Tuning the mean nearest-neighbour distance of GeSnSe2 (single layer) by share of Se replaced by Te

The task is to locate the share of Se replaced by Te at which GeSnSe2 (single layer) reaches a mean nearest-neighbour distance of 2.6017 Å, with a tolerance of 0.0090 Å. Calculations were done with PBEsol in GPAW 26.7.0. Only the following settings can be checked: 0, 25, 50, 75 and 100 %.

First, at 75 %: 2.7082 Å. Too high. With only one point the direction is unclear, so 25 % was tried next, giving 2.6377 Å. The last step went the right way but not far enough, so 0 %, further on, is next. It gives 2.6023 Å. Since this is within tolerance, the search ends after three runs.